# Strain along [010] under uniaxial stress as a handle on the volume per atom of VPt (Pmma)

Task: find the strain along [010] under uniaxial stress at which the volume per atom of VPt (Pmma) reaches 13.689 Å³, within 0.010 Å³. Each trial is an HSE06 calculation in the unnamed plane-wave code. You may choose from -1.6, -0.8, 0, +0.8 and +1.6 %, and no other settings are possible.

A first calculation at 0 % yields 13.812 Å³.

So far the result is too high, and it is known that stretching a crystal usually gives it more volume. The search therefore continues with −1.6 % and obtains 13.695 Å³. That is close enough to 13.689 Å³ to lie within the tolerance, so the search stops after two runs.